Among 9 crystals with the cubic perovskite structure, I searched for one whose volume per atom equals 12.07 Å³ to within 0.10 Å³, using RPBE calculations in GPAW 26.7.0, one candidate at a time. The following table lists the mean atomic mass of each candidate, which was known before the search.

```
candidate  mean atomic mass (u)
MgTiO3                     24.0
TiGeO3                     33.7
CaTiO3                     27.2
SrTiO3                     36.7
BaTiO3                     46.6
BaSnO3                     60.8
ZnCuH3                     26.4
RbCdF3                     51.0
PbTiO3                     60.6
```

In earlier results for crystals with the cubic perovskite structure, the ones whose mean atomic mass is higher mostly have a volume per atom that is larger. This trend, which I apply only within crystals with the cubic perovskite structure, guided the choice.

For the first candidate, ZnCuH3, the calculation gives 9.14 Å³. To raise the result, I turned to BaTiO3, which has a higher mean atomic mass of 46.6 u. Its result is 13.43 Å³. The last two results, joined by a straight line, point to a mean atomic mass of about 40.2 u. Among those left, SrTiO3 is closest, at 36.7 u. It yields 12.59 Å³. A linear estimate from the last two points gives a mean atomic mass of about 30.6 u, so I chose TiGeO3, whose mean atomic mass of 33.7 u is the nearest among the remaining candidates. This gives 11.97 Å³. The search therefore ends here, with this crystal as the one sought.